Here the question is which of 10 crystals that contain mercury reaches a longitudinal speed of sound of 3.035 km/s, within 0.050 km/s. The candidates are calculated with PET-OMat-S+D3(BJ) in UPET, one at a time. Each candidate's mean nearest-neighbour distance has been calculated before, and the values are summarised below.

```
candidate             mean nearest-neighbour distance (Å)
Cd3HgSe3S (R3m)                                    2.5936
Cd4HgTe2Se3 (Cm)                                   2.6895
Hg6TeS5 (C2)                                       2.5812
HgCdSe2 (P3m1)                                     2.6608
Zn2HgTe2Se (I-4m2)                                 2.6002
Mg3Zn3Hg2Se4S4 (P1)                                2.4132
Zn4Be2Cd3Hg3S12 (Cm)                               2.3160
AlAgHg2Te4 (I-42m)                                 2.6973
Cd5HgSeS5 (Cm)                                     2.5495
CsHgSb (P6_3/mmc)                                  3.2350
```

In earlier results for crystals that contain mercury, the mean nearest-neighbour distance and the longitudinal speed of sound have mostly moved in opposite directions, so that a larger mean nearest-neighbour distance usually means a lower longitudinal speed of sound. We follow this pattern when choosing the next candidate. The search starts with HgCdSe2, which gives 3.157 km/s. This is too high, so a crystal with a larger mean nearest-neighbour distance comes next: AlAgHg2Te4, with 2.6973 Å. It gives 3.038 km/s. This crystal therefore meets the target, and the search stops after two runs.